# Which of the crystals that contain yttrium has the wanted effective hole mass

Using VASP 6.6.1 with PBE, the effective hole mass is calculated for one of 11 crystals that contain yttrium after another, until one comes within 0.040 mₑ of 0.520 mₑ.

From earlier calculations, the candidates have the following values of minimum direct gap.

| candidate | structure | minimum direct gap (eV) |
|---|---|---|
| Y2Sc3In2N7 | Imm2 | 0.98 |
| YAl2InN4 | P-42m | 1.76 |
| Na3SrYSe4 | P-43m | 2.56 |
| Y3NbO7 | Cmmm | 2.79 |
| Y2TaNbO8 | C2 | 3.98 |
| YSc2Al2N5 | R-3m | 1.43 |
| Y2O3 | P-3m1 | 4.41 |
| YInN2 | I4_1/amd | 1.22 |
| Y4S5O | Cm | 2.27 |
| Y2Sc3AlN6 | Cm | 0.74 |
| NaYS2 | R-3m | 3.10 |

In earlier results for crystals that contain yttrium, the ones with a larger minimum direct gap mostly had a larger effective hole mass as well. This serves as a guide for the search.

A first calculation for Y2O3 yields an effective hole mass of 0.901 mₑ. That is above the target. Next comes NaYS2, with a smaller minimum direct gap of 3.10 eV, and it gives 0.579 mₑ. A straight line through the last two results puts the target at a minimum direct gap of about 2.86 eV. Of the candidates left, Y3NbO7 comes nearest, at 2.79 eV, and gives 1.545 mₑ. Against the rule of thumb, Y3NbO7 ends up further from the target. Clearly the minimum direct gap is not the only thing that matters here, so the search continues. To bring the value down, a crystal with a smaller minimum direct gap is needed. Y2Sc3AlN6, with a minimum direct gap of 0.74 eV, gives 0.508 mₑ. This is the crystal that was being looked for, so the search ends here.